To find which of 16 crystals that contain magnesium reaches a formation energy of -0.837 eV/atom within 0.070 eV/atom, the formation energy is calculated for one candidate after another with PBEsol in VASP. From earlier calculations, the volume per atom values are as follows.

| candidate | structure | volume per atom (Å³) |
|---|---|---|
| MgZn3O4 | R3m | 11.85 |
| MgSe2O5 | C2/c | 13.23 |
| Mg2Cd2TeS3 | P3m1 | 25.85 |
| MgBeCd2Te4 | P3m1 | 30.94 |
| Mg3SeS2 | Immm | 18.30 |
| MgPbS2 | R3m | 27.73 |
| GdMgFe4 | F-43m | 14.32 |
| KMg2InS4 | I-42m | 24.54 |
| Mg3CuS4 | P-6m2 | 19.90 |
| Mg3Cd3TeS5 | P3m1 | 25.04 |
| MgCdO2 | R3m | 13.98 |
| MgSnO2 | R-3m | 12.50 |
| MgNb2O6 | P4_2/mnm | 11.34 |
| MgSnPbSe3 | P3m1 | 25.16 |
| MgMn3Te4 | P-4m2 | 30.04 |
| MgZn3SeS3 | P3m1 | 20.85 |

In earlier results for crystals that contain magnesium, the formation energy is mostly higher when the volume per atom is larger. This is used to choose the next candidate. Run 1 is MgBeCd2Te4. Its formation energy is -0.409 eV/atom. This is too high, so the next candidate has a smaller volume per atom: MgPbS2, with 27.73 Å³. It gives -0.814 eV/atom. This crystal meets the criterion, so no further candidates are checked.